## Locating a crystal with a chosen density of states near the Fermi level among films with (100) faces that contain gold

Among 8 films with (100) faces that contain gold, we look for one with a density of states near the Fermi level of 0.27 states/eV per atom, within 0.01 states/eV per atom, calculating the density of states near the Fermi level with PBE in the unnamed code for one candidate at a time.

We start from the mean nearest-neighbour distance values of the candidates, which earlier calculations have already provided.

```
candidate,crystal structure,film,mean nearest-neighbour distance (Å)
InAu2Pd6Sb3(100),–,"8 Å, Au at the surface",2.72
Zr2Au(100),I4/mmm,9.9 Å,2.92
AuPdSn8(100),C222,6.6 Å,2.80
Au9HgSn2(100),C2,8.8 Å,2.80
Al3TlAu4(100),–,"13 Å, Tl at the surface",2.64
CuAuSn8(100),C222,6.7 Å,2.78
CuAuSn4Bi4(100),C2,13.2 Å,2.83
AlAu(100),P2_1/m,12.8 Å,2.61
```

Among films with (100) faces that contain gold, a larger mean nearest-neighbour distance has mostly gone together with a higher density of states near the Fermi level in earlier results. This trend guides which candidate we try next.

We begin with Au9HgSn2(100), whose density of states near the Fermi level comes out at 0.31 states/eV per atom.

Being above the target, this calls for a candidate with a smaller mean nearest-neighbour distance. InAu2Pd6Sb3(100), at 2.72 Å, gives 0.61 states/eV per atom.

Against expectation, the value for InAu2Pd6Sb3(100) moved away from the target, so the mean nearest-neighbour distance is only part of the picture. We continue nonetheless. Being above the target, this calls for a candidate with a smaller mean nearest-neighbour distance. AlAu(100), at 2.61 Å, gives 0.27 states/eV per atom.

That result lies within the tolerance, which makes this crystal the one sought. The search took three runs in total.